# Tuning the volume per atom of BN (zinc blende) by biaxial strain in the (111) plane

Goal: a volume per atom of 5.71 Å³ (within 0.02 Å³) for BN (zinc blende), reached by changing the biaxial strain in the (111) plane. Calculations were done with PBEsol in VASP 6.6.1. The possible settings were -1.5, 0, +1.5 and +3 %, and runs were restricted to these.

We started at 0 %, which gave 5.87 Å³.

Because stretching a crystal usually gives it more volume and the last result was too high, the next setting followed directly: -1.5 %. Its run gave 5.71 Å³.

This was close enough to 5.71 Å³, which ended the search after two runs.